Selecting from crystals of four elements by minimum direct gap

We searched 12 crystals of four elements for a minimum direct gap of 3.6 eV within 0.1 eV, calculating one candidate at a time with PBE in CP2K. The table lists the mean nearest-neighbour distance of each candidate, taken from earlier calculations.

| candidate | structure | mean nearest-neighbour distance (Å) |
|---|---|---|
| Al4BiSbP2 | Pmm2 | 2.51 |
| Sc4GaIn2N7 | Imm2 | 2.23 |
| YAl2InN4 | P2/m | 2.16 |
| Mg4ZrTiO8 | C2/m | 2.01 |
| BaSr2Zr3O9 | P4/mmm | 2.27 |
| HfSi2GeO8 | P3 | 1.66 |
| SiGeN2O | Cc | 1.70 |
| Pb4TeSeS2 | Cmmm | 3.08 |
| AlB3P2N2 | P3m1 | 1.74 |
| Ge8Te3Se3S2 | Pmm2 | 2.63 |
| Sr2ZrTiO6 | Fm-3m | 2.17 |
| Na2TaNbO6 | P4/mmm | 2.15 |

Following earlier results for crystals of four elements, in which a larger mean nearest-neighbour distance mostly came with a smaller minimum direct gap, the choice is made accordingly.

For HfSi2GeO8, the first candidate, the result is 4.4 eV.

Since the value is too high, we pick Mg4ZrTiO8 with its larger mean nearest-neighbour distance (2.01 Å) and obtain 3.0 eV.

A straight line through the last two results puts the target at a mean nearest-neighbour distance of about 1.86 Å. Closest among those left is AlB3P2N2 (1.74 Å), which gives 0.8 eV.

AlB3P2N2 took the value further from the target despite its mean nearest-neighbour distance, so the rule of thumb has limits here. We continue. Since the value is too low, we pick SiGeN2O with its smaller mean nearest-neighbour distance (1.70 Å) and obtain 3.6 eV.

That is within tolerance. This crystal is the one looked for, and the search ends.